## The pressure that gives FePd (P4/mmm) a chosen density

For FePd (P4/mmm), the aim is to locate the pressure at which the density equals 10.69 g/cm³ within 0.02 g/cm³. The runs below were done with PET-OMat-S in UPET 0.3.1. Calculations for this entry are available only at 0, 2.5, 5, 7.5 and 10 GPa.

The search begins at 0 GPa, where the result is 10.40 g/cm³.

So far the result is too low. It is known that pressure raises the density, so 2.5 GPa is the natural next step, and it gives 10.50 g/cm³.

By a linear estimate from the last two runs, the target should lie near 7.3 GPa. Using the closest available setting, 7.5 GPa, gives 10.70 g/cm³.

The result lies within the allowed deviation from the target, so the search ends after three runs.